Adjusting biaxial strain in the (100) plane to reach a chosen volume per atom in TiSnS4 (Imma)

Goal: a volume per atom of 22.90 Å³ (within 0.05 Å³) for TiSnS4 (Imma), to be reached by adjusting the biaxial strain in the (100) plane. All runs used PBE in CP2K 2026.2. Settings available for the runs: -0.75, 0, +0.75 and +1.5 %. Nothing in between could be run.

Started at 0 %. Result: 22.57 Å³. So far the result was too low. It is known that stretching a crystal usually gives it more volume. On that basis +1.5 % was chosen next. It gave 23.05 Å³. From a straight line through the last two points, the target lay at about +1.03 %. At +0.75 %, the nearest available setting, the result was 22.80 Å³. Neither +0.75 % nor +1.5 % gave a result within the tolerance, although the target of 22.90 Å³ fell between them and no setting lay between the two. The nearest result was 22.80 Å³, from +0.75 %. Interpolating linearly between them gave an estimate of about +1.05 %.